Runs with PBE+D3(BJ) in VASP are used to find the biaxial strain in the (0001) plane at which WS2 (P6_3/mmc) reaches a maximum zone-centre phonon frequency without LO shift of 440.16 cm⁻¹. A deviation of up to 0.90 cm⁻¹ is accepted. The runs are limited to -2, -1, 0, +1 and +2 %.

We start at 0 %. The result is 438.23 cm⁻¹.

This is too low. One run does not show which way to go. A second run at +1 % gives 433.70 cm⁻¹.

That step was in the wrong direction. A run on the other side, at -1 %, gives 442.58 cm⁻¹.

No setting meets the target. The results for the neighbours -1 % and 0 % bracket 440.16 cm⁻¹, but both miss the tolerance. The nearest is 0 %, at 438.23 cm⁻¹. Linear interpolation puts the target near -0.4 %.

The table below lists all runs in the order they were made.

| strain (%) | max. phonon at Γ, no LO shift (cm⁻¹) |
|---|---|
| 0 | 438.23 |
| 1 | 433.70 |
| -1 | 442.58 |